**Strain along [100] under uniaxial stress as a control parameter for the uniaxial stress of Sc4AlN5 (I4/mmm)**

For Sc4AlN5 (I4/mmm), the strain along [100] under uniaxial stress required to bring the uniaxial stress to -8.171 GPa, within 0.800 GPa, was established by a series of PBE calculations with VASP. The available settings are restricted to -2, -1, +1 and +2 %.

A first run at -1 % gave -3.883 GPa.

The value obtained so far was too high. Since more stretching needs more tensile stress, the search moved to -2 %, which gave -7.961 GPa. Agreement within the tolerance was thereby reached after two runs, and the search was ended.